Our question concerns Ti4AlCoN2 (P-6m2): which strain along [0001] under uniaxial stress yields a volume per atom of 11.94 Å³ within 0.02 Å³? We proceed by running PET-OMAD-S calculations in UPET 0.3.1. Since calculations could be done at -3, -1.5, 0, +1.5 and +3 % only, the question must be answered among these values.

Starting at 0 %, we find 12.03 Å³. With the value too high, the relevant fact is that stretching a crystal usually gives it more volume. Accordingly the next run uses -1.5 %, giving 11.94 Å³. We have thus reached 11.94 Å³ within the tolerance, and the search finishes here.